Calculations with r2SCAN in VASP are used to determine the biaxial strain in the (001) plane at which the volume per atom of NbSiC2 (Pm) equals 12.181 Å³, within 0.030 Å³. The settings at which a calculation may be performed are restricted to 0, +1.2, +2.4 and +3.6 %.

A first run is made at 0 %, and a value of 12.007 Å³ is obtained. The next setting is fixed by the observation that stretching a crystal usually gives it more volume. As the present value is too low, the run is made at +2.4 %. It gives 12.341 Å³. The linear estimate from the last two runs is about +1.3 %. Since +1.2 % is the nearest available setting, it is chosen, and it gives 12.181 Å³. This value is accepted, as it lies within the tolerance of the target.